## Which biaxial strain in the (111) plane gives K2GaAgCl6 (Fm-3m) the wanted volume per atom

Finding the biaxial strain in the (111) plane at which the volume per atom of K2GaAgCl6 (Fm-3m) is 24.675 Å³, within 0.010 Å³, took several PBEsol calculations in GPAW, which I describe below. The settings open to us are -1.5, -1, -0.5 and 0 %, and no other values can be run.

The first run, at 0 %, gave 24.849 Å³. The value so far was too high, and since stretching a crystal usually gives it more volume, the next setting had to lie on the side that corrects this. I chose −0.5 %, which gave 24.758 Å³.

A linear estimate from the last two runs gives roughly −0.96 %, and since −1 % is the nearest available setting, I ran that and obtained 24.678 Å³. Since this lies within the tolerance, the search was complete after three runs.